The share of As replaced by P is sought at which the Young's modulus of InAs (zinc blende) comes to 73 GPa (tolerance 1 GPa). Method: PET-OMAD-S in UPET. The search is restricted to the settings 0, 25, 50, 75 and 100 %.

A first run at 25 % yields 69 GPa. This is too low. To find the direction, a second run at 0 % gives 68 GPa.

Reversing direction, the run at 50 % gives 73 GPa. This is within the tolerance of the target, so the search ends.

The runs are listed below in the order in which they were made.

| share replaced (%) | Young's modulus (GPa) |
|---|---|
| 25 | 69 |
| 0 | 68 |
| 50 | 73 |